What we set out to find was the pressure that brought the density of BaSrPb2S6 (I-42m) to 5.26 g/cm³ within 0.02 g/cm³, using PET-OMAD-S calculations in UPET 0.3.1. Only the settings 0, 1, 2 and 3 GPa are admissible for the calculations.

We opened with a run at 0 GPa. It returned 4.94 g/cm³. Since pressure raises the density, and our value was too low, we went to 1 GPa next. It came out at 5.06 g/cm³. Going by a straight line through the two latest results, the target sat at roughly 2.7 GPa. The closest setting on offer was 3 GPa, which came out at 5.26 g/cm³. So we had hit the target within the tolerance and stopped.